### Determination of the strain along [1-100] under uniaxial stress at which MgTi2CoO6 (R3) attains a target volume per atom

The question addressed was at which strain along [1-100] under uniaxial stress the volume per atom of MgTi2CoO6 (R3) attains 10.62 Å³, within 0.01 Å³. It was answered by rigid-ion Morse calculations performed with LAMMPS. Calculations can be performed only at the following settings: 0, +1.2, +2.4 and +3.6 %.

Initially, 0 % was used, and 10.58 Å³ was obtained.

A value that is too low has been obtained up to this point. Since stretching a crystal usually gives it more volume, the setting +1.2 % is selected next, and the result is 10.64 Å³. Between 0 % and +1.2 %, which are neighbours among the available settings, the target of 10.62 Å³ is passed, but neither of their results falls within the tolerance. The result closest to the target is that of +1.2 %, with 10.64 Å³. By a straight line between the two results, the target would be reached at about +0.8 %.